## Which of the crystals that contain sulfur has the wanted minimum direct gap

The target is a minimum direct gap of 0.440 eV, with a tolerance of 0.100 eV. The candidates are 13 crystals that contain sulfur. The minimum direct gap comes from mBJ calculations in VASP 6.6.1, one crystal at a time. r2SCAN was used for the preceding structure relaxation. For all candidates, the mean atomic mass is known in advance. It is listed here.

```
candidate   structure  mean atomic mass (u)
Zn3HgSeS3         R3m                 71.49
Hg3SeS2            R3                124.14
MgS               R3m                 28.18
Zn4CdS5          P3m1                 53.42
GaAsS4            I-4                 45.48
MgZnCd2S4        P3m1                 55.34
AgHgSbS3           Cc                 87.73
Mg2Hg2SeS3       P3m1                 78.12
Lu4Cu4Se7S       Imm2                 96.18
Ge2Sb2S5           Cm                 61.01
Pb2TeS         P4/nmm                143.51
CdCS3            R-3c                 44.12
ZnCd2SeS2        Imm2                 72.22
```

Among crystals that contain sulfur, those with a higher mean atomic mass mostly have a smaller minimum direct gap. The search uses this as a guide.

The first run is for CdCS3. Its minimum direct gap is 2.184 eV. Above the target. The search turns to AgHgSbS3, whose mean atomic mass is 87.73 u, a higher value. Its result is 1.832 eV. This is too high. A crystal with a higher mean atomic mass is next: Hg3SeS2, with 124.14 u. It gives 0.444 eV. This crystal is the match. The search took three runs.